The question is which of 8 crystals of three elements has an effective hole mass of 1.6 mₑ, within 0.1 mₑ. We calculate the effective hole mass with PW91 in FLEUR MaX-R8.1, one candidate at a time. We took the structures as relaxed with r2SCAN and then ran the calculations on them. Earlier calculations give us the band gap for each candidate. They are collected here:

```
candidate         structure  band gap (eV)
BaClF                P4/nmm           5.44
GeClF                P4/nmm           2.51
CsPbBr3    cubic perovskite           1.67
BaSrO4               P4/mmm           2.59
Pb3SeS2              I4/mmm           0.38
RbNbN2                 R-3m           0.82
SrClF                P4/nmm           5.93
Na3LiH4               Pm-3m           3.61
```

So for crystals of three elements, the earlier results suggest a rule: when the band gap is larger, the effective hole mass is mostly larger too. We use that to pick candidates. For the first run we take GeClF and get 0.8 mₑ. The result is below the target, so we pick a crystal with a larger band gap, namely Na3LiH4 at 3.61 eV, and get 1.0 mₑ. We're under the target, so the next candidate should have a larger band gap. BaClF has 5.44 eV, and it comes out at 1.6 mₑ. Since the result is within the tolerance of the target value, this is the crystal we wanted.